The biaxial strain in the (0001) plane at which the mean nearest-neighbour distance of VAl3O6 (R3) attains 1.8704 Å, within 0.0010 Å, was located by means of PBE calculations in Quantum ESPRESSO. Runs are available at -3, -2, -1 and 0 % and at no other settings.

An initial calculation at −3 % returned 1.8606 Å. The current result was too low, and given that stretching a crystal usually moves its atoms apart, the appropriate next setting was −1 %. This run returned 1.8801 Å.

The last two results, joined by a straight line, point to about −2.0 %. A calculation at the nearest available setting, −2 %, gave 1.8702 Å. The result is within the tolerance, and no further runs were needed. In total the search took three runs.